**Selecting from crystals of three elements by minimum optical phonon frequency**

This record asks which of 10 crystals of three elements has a minimum optical phonon frequency of 47.09 cm⁻¹, to within 4.00 cm⁻¹. The minimum optical phonon frequency is calculated for one candidate at a time with PET-OMat-S in UPET 0.3.1. Previous calculations supply the bulk modulus of each candidate, shown in the table that follows.

```
candidate          bulk modulus (GPa)
YScSi (I4/mmm)                   69.5
VW2N3 (Amm2)                    361.1
TiTaMo (P3m1)                   173.1
Mg2AsI (P3m1)                    38.3
ZrTi2N3 (C2/m)                  246.8
Si2Ge3Pb (P3m1)                  52.3
SrVAs2 (P2_1/c)                  36.9
ZrNbSi2 (Pmc2_1)                159.3
ScGa5N6 (P-4m2)                 158.5
BaZn2Ga2 (P4/nmm)                42.9
```

Earlier results for crystals of three elements show that those with a higher bulk modulus mostly have a higher minimum optical phonon frequency, and this guided the choice of candidates. Starting with ScGa5N6, the calculated minimum optical phonon frequency is 86.50 cm⁻¹. Too high. Moving to a lower bulk modulus, the search takes YScSi, at 69.5 GPa, which returns 112.37 cm⁻¹. The result for YScSi moved away from the target, against the rule of thumb, so bulk modulus does not decide the matter on its own. The search continues. With the result too high, the next choice is Mg2AsI, which has a lower bulk modulus (38.3 GPa). The calculation gives 49.83 cm⁻¹. This crystal meets the target within the tolerance, and the search finished after three runs.